I want the volume per atom of ReMo3S8 (Pmm2) to come to 16.7 Å³, within 0.1 Å³, and I search for the biaxial strain in the (010) plane that achieves this with PBE+D3(BJ) calculations in GPAW. Keep in mind that the calculations cover just -4.5, -3, -1.5 and 0 %. Values in between were not computed.

My first run, at 0 %, gives 17.1 Å³.

The current result is too high. I use the fact that stretching a crystal usually gives it more volume to choose the side, and run -1.5 %. The result is 16.7 Å³. The result lies within the tolerance, so I am done after two runs.